Which of these 9 crystals that contain germanium has a formation energy of −0.68 eV/atom? We accept anything within 0.10 eV/atom and check candidates one by one with PBE calculations in VASP 6.6.1.

The table below lists the volume per atom for each candidate, taken from earlier calculations.

```json
[
  {"candidate": "GeSn3C2 (Cmc2_1)", "volume per atom (Å³)": 20.2},
  {"candidate": "Si5Ge7N16 (P1)", "volume per atom (Å³)": 11.8},
  {"candidate": "LiFe6Ge3Sn (R3m)", "volume per atom (Å³)": 13.7},
  {"candidate": "TiPdGe (P-62m)", "volume per atom (Å³)": 15.9},
  {"candidate": "Cd5Ge3H (I4/mcm)", "volume per atom (Å³)": 20.6},
  {"candidate": "NdSmMn4Ge4 (P4/mmm)", "volume per atom (Å³)": 17.5},
  {"candidate": "Ni3RuSi3Ge (Pm)", "volume per atom (Å³)": 13.0},
  {"candidate": "HfTiGe2O8 (I-4m2)", "volume per atom (Å³)": 11.3},
  {"candidate": "Li2TaNbGe2O10 (P2_1/m)", "volume per atom (Å³)": 12.6}
]
```

Earlier results for crystals that contain germanium show that those with a larger volume per atom mostly have a higher formation energy, and we use this to guide the choice.

We start with HfTiGe2O8, and its formation energy comes out as −2.38 eV/atom.

As the result falls short of the target, NdSmMn4Ge4, with a larger volume per atom of 17.5 Å³, is calculated next and gives −0.47 eV/atom.

A straight line through the last two results puts the target at a volume per atom of about 16.8 Å³. Of the crystals left, TiPdGe comes closest with 15.9 Å³, and it gives −0.68 eV/atom.

This is the crystal we were looking for, so the search ends here.